Task: find the strain along [1-100] under uniaxial stress that brings the transverse strain of V2Mo2Se3S5 (P3m1) to 0.147 % (tolerance 0.030 %). Method: PBE+D3(BJ), program: VASP. Only the following settings are available for calculation: -1.6, -0.8, +0.8 and +1.6 %.

The first run, at +1.6 %, gives -0.298 %. With the value too low, the next setting is chosen on the side indicated by physics: a crystal that is stretched in one direction usually shrinks across it. This gives -0.8 %, with the result 0.159 %. The result lies within the tolerance, and the search stops here, after two runs.